Target volume per atom for Sr2NbRuO6 (C2/m): search over biaxial strain in the (001) plane

The aim is to find the biaxial strain in the (001) plane at which the volume per atom of Sr2NbRuO6 (C2/m) reaches 12.95 Å³, within 0.02 Å³. This is determined by calculations with MACE-MPA-0 in MACE. Calculations are available only at the following settings: -1.6, -0.8, 0, +0.8 and +1.6 %.

Starting at 0 %, the calculation returns 13.07 Å³.

It is known that stretching a crystal usually gives it more volume. As the value was too high, the search moved to -1.6 %, and the result was 12.86 Å³.

Linear estimation from the last two runs places the target near -0.91 %. The closest available setting, -0.8 %, gives 12.96 Å³.

This is within the tolerance, and the search was stopped after three runs.